## Tuning In2CdGeO6 (P-6m2) to a wanted volume per atom by varying the pressure

The question is at which pressure the volume per atom of In2CdGeO6 (P-6m2) reaches 13.481 Å³, within 0.200 Å³. I answered it with MACE-MPA-0 calculations in MACE. Only the following settings are available for the runs: 0, 5, 10 and 15 GPa.

Starting at 0 GPa, the run gives 13.818 Å³. The value so far is too high. Since pressure lowers the volume per atom, the next setting to try is 5 GPa, and that gives 13.054 Å³. No setting hits the target. The neighbouring settings 0 GPa and 5 GPa give results on either side of 13.481 Å³, but neither is within the tolerance. The closer one is 0 GPa, with 13.818 Å³. A straight line between the two results reaches 13.481 Å³ at about 2.2 GPa.